Problem: find the biaxial strain in the (001) plane for which the mean nearest-neighbour distance of Cu3AsS4 (P-43m) is 2.2562 Å, within 0.0008 Å. Method: calculations with PBEsol, carried out in the unnamed plane-wave code. Runs are possible at 0, +0.8, +1.6 and +2.4 % and at no other setting.

The first run, at 0 %, gives 2.2544 Å. The value so far is too low. Since stretching a crystal usually moves its atoms apart, the next setting to try is +1.6 %, which gives 2.2622 Å. With the target somewhere between the results at 0 % and +1.6 %, the next setting is +0.8 %, lying between them. This gives 2.2582 Å. Since 0 % and +0.8 % are neighbouring settings whose results enclose the target of 2.2562 Å, and neither result falls within the tolerance, no available setting meets the target. We report 0 %, which comes closest with 2.2544 Å. A straight line between the two results puts the target at about +0.38 %.